Target: a maximum zone-centre phonon frequency without LO shift of 511 cm⁻¹ (tolerance 1 cm⁻¹) for Pb3O4 (Pbam), adjusted through the biaxial strain in the (100) plane. Method: r2SCAN, the unnamed code. Calculations are available only at -1.5, -0.75, 0, +0.75 and +1.5 %.

Starting at +1.5 %, the calculation gives 506 cm⁻¹.

An end setting was used first and its value is too low. Only one side is left to search, and +0.75 % comes next, with 511 cm⁻¹.

This is within the tolerance, and the search ends after two runs.